# Minimum direct gap of MgTe (wurtzite) as a function of biaxial strain in the (0001) plane

This search uses HSE06 in VASP to find out at which biaxial strain in the (0001) plane the minimum direct gap of MgTe (wurtzite) comes to 3.146 eV, within 0.001 eV. Structure relaxation was done separately, with PBE, ahead of the calculations reported here. For this, the options are -1, -0.5, 0, +0.5 and +1 %, with nothing outside that list.

We start at +1 %, which gives 3.016 eV.

Run one used an extreme setting, and its value was too low. That leaves settings on one side only, and +0.5 % comes next, giving 3.076 eV.

By a linear estimate from the last two points, the target sits at about −0.08 %. The run at 0 %, the closest available, gives 3.135 eV.

Right direction, but still short of the target. The next run is further along, at −0.5 %, and gives 3.146 eV.

This result is within tolerance, and the search is done.